# Finding a target mean nearest-neighbour distance within crystals of two elements

The search covers 12 crystals of two elements. Goal: a mean nearest-neighbour distance of 2.482 Å, within 0.020 Å. Each candidate is run separately with SevenNet-0 in SevenNet 0.13.0.

Already at hand is the mean atomic mass of every candidate:

```
candidate          mean atomic mass (u)
CdPd (P4/mmm)                    109.41
GeSe2 (P3_121)                    76.86
RhRu2 (C2/m)                     101.68
MnCo3 (P-6m2)                     57.93
PdSb2 (Pa-3)                     116.65
Zr5Ge3 (P6_3/mcm)                 84.25
HfO2 (fluorite)                   70.16
ZrO2 (P2_1/c)                     41.07
CoOs (WC type)                   124.58
MnRh (CsCl type)                  78.92
NbCo3 (P6_3/mmc)                  67.43
CoW (R-3m)                       121.39
```

Among crystals of two elements, those with a higher mean atomic mass mostly have a larger mean nearest-neighbour distance, according to earlier results. The choice follows that. First up: MnCo3. Result: 2.437 Å. Too low. A crystal with a higher mean atomic mass comes next: NbCo3, at 67.43 u. It gives 2.483 Å. Done in two runs: this crystal is the one that was looked for.